For SnO (Cmce), the lattice parameter c should reach 11.2524 Å, within 0.0400 Å. The task is to find the pressure at which this happens. Each run is an HSE06+D3 calculation in VASP 6.6.1. The set of possible settings is 0, 2, 4 and 6 GPa, and no others can be run.

At 2 GPa, the first run gives 11.6816 Å. So far the result is too high. Since pressure usually shortens the lattice parameters, the next setting should be 4 GPa. The run with 4 GPa gives 11.4428 Å. A linear estimate from the last two runs puts the target near 5.6 GPa. The closest setting I can use is 6 GPa. The result there is 11.2758 Å. This is within the tolerance. The search is complete.